For Cd4B3SbO10 (Cm), we ask which biaxial strain in the (010) plane gives an effective electron mass of 0.922 mₑ, with a tolerance of 0.005 mₑ, and answer it with PBE runs in GPAW 26.7.0. Runs can be performed at -3, -2, -1 and 0 %, but not at any intermediate setting.

A first run at 0 % gives 0.894 mₑ. Our first choice was an extreme setting, and its result was too low. All remaining candidates therefore lie on one side, and -2 % comes next, with a result of 0.954 mₑ. The last two runs suggest, on a straight line, a setting of about -0.9 %. We use -1 % and get 0.919 mₑ. This lies within the tolerance, which completes the search.